Using PBE+D3(BJ) in VASP, we search for the pressure that gives AlB3N4 (Imm2) an effective electron mass of 0.487 mₑ, within 0.010 mₑ. At settings other than 0, 2, 4 and 6 GPa, no runs could be done.

The first run, at 0 GPa, gives 0.668 mₑ. With the first run at the limit of the range and its value too high, only the settings on the far side were left to try. 4 GPa came next and gave 0.487 mₑ. The result lies close enough to 0.487 mₑ to count as a match, and the search stopped here.